The task is to find, among 10 crystals that contain phosphorus, one with an effective electron mass of 0.689 mₑ (within 0.010 mₑ). Candidates are calculated one by one using HSE06 in VASP 6.6.1. All structures had been relaxed with r2SCAN before these calculations. We have the minimum direct gap for all candidates from earlier calculations. They are listed here.

```
candidate	minimum direct gap (eV)
GaIn2As2P (I-4m2)	0.87
Al6SbAs3P2 (P3m1)	1.19
Al2PN (Pmc2_1)	1.56
LaCdPO (R-3m)	2.22
B3AsP2 (P3m1)	3.53
Al2InAsP2 (P3m1)	2.52
CuAu2PS4 (I-4)	1.57
BaHfP2O8 (P-3m1)	6.39
B5As4P (R3m)	3.42
LaZnPO (R-3m)	1.99
```

We can use a trend seen before in crystals that contain phosphorus: a larger minimum direct gap mostly comes with a larger effective electron mass. It points to the next candidate.

Candidate one is LaZnPO, which gives 0.278 mₑ.

The last result sits below the target. Next comes BaHfP2O8, with its larger minimum direct gap of 6.39 eV, and it gives 0.690 mₑ.

Found it after two runs. The search ends.